Among 12 zirconium vacancies, we look for one with a defect formation energy of 2.36 eV within 0.20 eV. The defect formation energy is calculated for one candidate at a time with MACE-MPA-0 in MACE. The table below gives the outward shift of the neighbours of each candidate. All values come from earlier calculations.

```json
[
  {"candidate": "Zr3TiC4", "crystal structure": "Pm-3m", "defect": "Zr vacancy, cell of 31 atoms", "mean outward shift of neighbours (Å)": 0.1},
  {"candidate": "ZrZn", "crystal structure": "CsCl type", "defect": "Zr vacancy, cell of 31 atoms", "mean outward shift of neighbours (Å)": -0.2},
  {"candidate": "Ce2ZrS6", "crystal structure": "P-3m1", "defect": "Zr vacancy, cell of 35 atoms", "mean outward shift of neighbours (Å)": 0.2},
  {"candidate": "Zr2HfSiO8", "crystal structure": "Cmm2", "defect": "Zr vacancy (site 2 of 2), cell of 23 atoms", "mean outward shift of neighbours (Å)": 0.1},
  {"candidate": "ZrHf", "crystal structure": "WC type", "defect": "Zr vacancy, cell of 35 atoms", "mean outward shift of neighbours (Å)": 0.0},
  {"candidate": "Zr10Al6O", "crystal structure": "P-31m", "defect": "Zr vacancy (site 3 of 3), cell of 33 atoms", "mean outward shift of neighbours (Å)": -0.1},
  {"candidate": "ZrHfTeS3", "crystal structure": "–", "defect": "Zr vacancy, sheet, cell of 35 atoms", "mean outward shift of neighbours (Å)": 0.2},
  {"candidate": "Zr3N4", "crystal structure": "I-43d", "defect": "Zr vacancy, cell of 27 atoms", "mean outward shift of neighbours (Å)": 0.4},
  {"candidate": "Zr3Se2S4", "crystal structure": "–", "defect": "Zr vacancy (site 2 of 2), sheet, cell of 26 atoms", "mean outward shift of neighbours (Å)": 0.0},
  {"candidate": "ZrRuP", "crystal structure": "P-62m", "defect": "Zr vacancy, cell of 26 atoms", "mean outward shift of neighbours (Å)": 0.0},
  {"candidate": "ZrTaC2", "crystal structure": "P4/mmm", "defect": "Zr vacancy, cell of 31 atoms", "mean outward shift of neighbours (Å)": 0.0},
  {"candidate": "ZrHfTiN3", "crystal structure": "P3m1", "defect": "Zr vacancy, cell of 23 atoms", "mean outward shift of neighbours (Å)": 0.0}
]
```

For zirconium vacancies, earlier results link the outward shift of the neighbours to the defect formation energy. Those with a larger outward shift of the neighbours mostly have a higher defect formation energy. The search makes use of this trend.

Candidate 1 is the Zr vacancy in Ce2ZrS6. Its defect formation energy is 5.88 eV.

The result is above the target. A smaller outward shift of the neighbours is chosen next: the Zr vacancy in ZrHf, with 0.0 Å, which gives 2.47 eV.

This crystal meets the target within the tolerance. The search is complete.